Our aim is a crystal with an ionisation energy of 2.9 eV, within 0.1 eV, among 11 films with (100) faces. We calculate candidates one after the other with PBEsol in GPAW. All structures have already been relaxed with r2SCAN, and we use them as they are.

The candidates and their band gaps, known from earlier calculations, appear in the table.

```
candidate	crystal structure	film	band gap (eV)
Ga2InAs2P(100)	Imm2	8.1 Å	1.188
Zn2CdS3(100)	Cmc2_1	11.9 Å	2.150
Li2GeO3(100)	Cmc2_1	9.7 Å	3.852
RbAuI3(100)	C2/m	17.6 Å	0.593
RbKS3(100)	Cmc2_1	14.7 Å	1.288
SnSiO4(100)	P-42_1m	4.5 Å	2.641
Sn3TeSe2(100)	Immm	4.4 Å	0.810
B3P2N(100)	Imm2	9.0 Å	1.010
KCdSb(100)	P4/nmm	4.8 Å	0.495
AlInAsP(100)	Pmn2_1	10.2 Å	1.095
HfSnO4(100)	P2_1/m	11.3 Å	2.015
```

For films with (100) faces, earlier results show that the ionisation energy mostly rises with the band gap, with a larger band gap giving a higher ionisation energy. This steers the search. First we calculate Sn3TeSe2(100) and obtain 4.4 eV. We are above the target and move to a smaller band gap: KCdSb(100), at 0.495 eV, yields 2.9 eV. The result identifies this crystal as the one sought, which completes the search.